### A target formation energy among crystals that contain aluminium

We are looking for a crystal among 11 crystals that contain aluminium whose formation energy is -2.773 eV/atom to within 0.100 eV/atom. The formation energy is calculated for one candidate after another, using PBE+U in VASP.

We do not need to calculate the mean atomic mass, because it is already known for all candidates, and the table lists it.

| candidate | structure | mean atomic mass (u) |
|---|---|---|
| Al2Co2O5 | P6_3/mmc | 28 |
| Ca2EuAl3Si3 | P6_3/mmc | 44 |
| GdZn2Al | R-3m | 79 |
| LiVAlO4 | Imma | 21 |
| VAlPbO4 | Cmce | 50 |
| Sr2VAlO5 | Ima2 | 37 |
| GdAlAu2 | Pnma | 145 |
| EuAl9Co2 | P6/mmm | 43 |
| EuAlCuF6 | P-31c | 40 |
| Ba3V2AlO9 | Cm | 46 |
| Eu2Al2GeS7 | P-42_1m | 55 |

A useful guide here comes from earlier results for crystals that contain aluminium. In these, a higher mean atomic mass is mostly found together with a higher formation energy, and we chose candidates accordingly. We begin the search with GdZn2Al and obtain a formation energy of -0.320 eV/atom. We need to bring the value down, so the next crystal should have a lower mean atomic mass. We pick Al2Co2O5 (28 u) and get -2.394 eV/atom. That is too high. The next candidate should have a lower mean atomic mass, so we choose LiVAlO4, with 21 u, and obtain -2.819 eV/atom. So this is the crystal that was sought, and the search ends at this point.